## Hunting through crystals that contain sulfur for a target shear modulus

Using Stillinger-Weber in LAMMPS, I searched 10 crystals that contain sulfur for a shear modulus of 18 GPa, within 1 GPa, one calculation at a time.

Here is the mean nearest-neighbour distance of each candidate, as found in earlier calculations.

| candidate | structure | mean nearest-neighbour distance (Å) |
|---|---|---|
| Cd4TeSe2S | Cm | 2.60 |
| Cd4Te2SeS | R3m | 2.64 |
| Cd3HgTe3S | R3m | 2.66 |
| Cd4Hg2SeS5 | P3m1 | 2.53 |
| CdHg2Te2S | Imm2 | 2.68 |
| Zn3HgTeS3 | Cm | 2.43 |
| Cd6TeS5 | P31m | 2.55 |
| Cd8Te3Se4S | P3m1 | 2.62 |
| ZnCd2HgSe2S2 | Aem2 | 2.48 |
| Zn3Cd3Te2Se2S2 | Pm | 2.49 |

Earlier results for crystals that contain sulfur show that those with a larger mean nearest-neighbour distance mostly have a lower shear modulus, and I used this to guide my choice.

I started with Cd8Te3Se4S, which gives 26 GPa. Since the value is too high, I chose CdHg2Te2S, with a mean nearest-neighbour distance of 2.68 Å, which is larger. The result is 18 GPa. With this, the search is over: this crystal is the one I was after.